# The lattice parameter c of BeGeAs2 (R3m) as a function of share of As replaced by P, with a search for a target value

I look for the share of As replaced by P at which the lattice parameter c of BeGeAs2 (R3m) comes to 6.53 Å, within 0.02 Å, using PBE in GPAW 26.7.0. Runs were possible only at 0, 25, 50, 75 and 100 %, so the answer is limited to these settings.

The first run, at 100 %, gives 6.39 Å. The first run uses the setting at one end of the range and gives a value that is too low. Only settings on one side remain, so 50 % comes next. It gives 6.54 Å. This is within the tolerance, so I stopped after two runs.